At which pressure does the minimum direct gap of YNbO4 (Cmmm) reach 3.03 eV, within 0.01 eV? r2SCAN calculations in VASP 6.6.1 answer this. Calculations are available only at 0, 3, 6 and 12 GPa.

Starting at 3 GPa, the value is 2.92 eV. The value lies below the target. With one point the direction is unknown, so a second run follows at 6 GPa, giving 2.96 eV. The linear estimate from the last two runs is about 11.2 GPa. The closest setting available is 12 GPa, which gives 3.03 eV. That result meets the target of 3.03 eV within the tolerance. The search stops after three runs.

For reference, the full set of runs follows in chronological order.

| pressure (GPa) | minimum direct gap (eV) |
|---|---|
| 3 | 2.92 |
| 6 | 2.96 |
| 12 | 3.03 |